The search is among 10 nitrogen-doped crystals. The target is a gap between filled and empty levels of 0.957 eV, within 0.040 eV. Calculations are made singly, with PBEsol in the unnamed code. For each candidate, change in volume per atom has already been calculated. The results are given in the table.

```
candidate	crystal structure	defect	change in volume (%)
Ba3SrTa2O9	P6_3/m	N-doped, cell of 30 atoms	0.3
VTlO3	Pbcm	N-doped, cell of 40 atoms	-0.4
InCu7O4	C2/m	N-doped, cell of 24 atoms	-2.0
AlInO3	R32	N-doped, cell of 40 atoms	0.5
Si2CO6	C2	N-doped, cell of 54 atoms	1.3
GaCuW2O8	P2	N-doped, cell of 24 atoms	0.1
MgZn3O4	P-4m2	N-doped, cell of 32 atoms	-0.1
TiSiGeSnO8	Imm2	N-doped, cell of 36 atoms	0.6
MnHO2	P2_1/c	N-doped, cell of 32 atoms	-2.4
Nb2O5	C2/c	N-doped, cell of 28 atoms	0.9
```

It has been found for nitrogen-doped crystals that, where the change in volume per atom is larger, the gap between filled and empty levels is mostly larger as well. This guides the search. First, N-doped InCu7O4 is calculated. The result is 0.000 eV. The value is too low. The next candidate, N-doped Nb2O5, has a larger change in volume per atom (0.9 %). For it, 0.882 eV is obtained. The last two results are joined by a straight line. It meets the target near a change in volume per atom of 1.1 %. So N-doped Si2CO6 is taken, at 1.3 %, and gives 0.945 eV. This is the crystal that was looked for, and the search ends.